### Looking for the right effective electron mass among crystals that contain sulfur

There are 12 crystals that contain sulfur to choose from, and the target is an effective electron mass of 0.160 mₑ, within 0.010 mₑ. Each candidate gets its own LDA calculation in VASP 6.6.1. For every candidate, the minimum direct gap is known from previous calculations:

```
candidate,structure,minimum direct gap (eV)
Zn4TeSe2S,Amm2,0.6
Mg3Cd4HgS8,Pm,1.2
AlGa2InS6,R3,1.2
CdZnS2,P-4m2,1.4
Zn3TeSeS,Imm2,1.1
PbSnS2,R3m,1.5
Mg2HgSeS2,Cm,1.5
Li2S,antifluorite,4.4
In2Au2Se3S,C2,0.7
Al4Se3S,P3m1,2.1
Cs2Hg2Sb2SeS5,Cm,1.3
Zn5CdSe3S3,Cm,1.0
```

Among crystals that contain sulfur, a larger minimum direct gap has mostly gone together with a larger effective electron mass in earlier results, and that pattern guides the search.

Starting with Zn5CdSe3S3, the calculation gives 0.121 mₑ. Since the value is below the target, Mg3Cd4HgS8 follows, its minimum direct gap of 1.2 eV being larger. It returns 0.159 mₑ. This crystal fits, and the search ends here.